Biaxial strain in the (001) plane as a control on the density of SrNbO3 (cubic perovskite)

The aim here is to find the biaxial strain in the (001) plane at which SrNbO3 (cubic perovskite) attains a density of 5.879 g/cm³, to within 0.009 g/cm³. The density is computed with PBEsol in SIESTA 5.4.2. It should be kept in mind that the calculations were restricted to -2.25, -1.5, -0.75 and 0 %.

At 0 %, the initial run returns 5.824 g/cm³.
The current value is too low, and the physics offers a clear guide here: stretching a crystal usually lowers its density. Following this, the search turns to -1.5 %, where the value is 5.948 g/cm³.
The last two runs, joined by a straight line, point to roughly -0.67 %. At -0.75 %, the closest setting available, the value is 5.884 g/cm³.
With the result now inside the tolerance, the search ends. It required three runs in all.